Which biaxial strain in the (001) plane gives LuAl8Cu4 (I4/mmm) a mean nearest-neighbour distance of 2.6205 Å, within 0.0009 Å? This is determined with r2SCAN in GPAW 26.7.0. The settings open to calculation are -0.5, 0, +0.5 and +1 %, and no others.

At 0 % the result is 2.6114 Å. The current value is too low. It is known that stretching a crystal usually moves its atoms apart. The next setting is therefore +1 %, giving 2.6211 Å. This meets the target within the tolerance. The search ends after two runs.